The density of Al6Ni (R-3m) is to reach 3.51 g/cm³, within 0.01 g/cm³, by a suitable choice of biaxial strain in the (0001) plane. Calculations with SevenNet-l3i5 in SevenNet 0.13.0 find it. Runs are possible only at -3.6, -2.4, -1.2 and 0 %.

Run 1, at 0 %, gives 3.44 g/cm³.

So far the result is too low, and stretching a crystal usually lowers its density. This points to −1.2 %, which gives 3.47 g/cm³.

Drawing a straight line through the last two points puts the target near −2.8 %. We run the nearest setting, −2.4 %, and get 3.51 g/cm³.

This matches 3.51 g/cm³ within the tolerance, which ends the search.